### Search for the biaxial strain in the (100) plane that gives SnS2 (I-42d) the wanted band gap

Calculations with PBE+D3+SOC (SIESTA 5.4.2) were used to establish which biaxial strain in the (100) plane brings the band gap of SnS2 (I-42d) to 1.753 eV, with a tolerance of 0.005 eV. All crystal structures were relaxed beforehand with LDA. At -4.5, -3, -1.5 and 0 %, and at no other setting, runs could be performed.

At 0 %, the initial value is 1.767 eV. Here the opening run sat at a limit of the range and came out too high. The search therefore turns to the remaining side, where -1.5 % gives 1.754 eV. This lies within the tolerance, so the search ends here.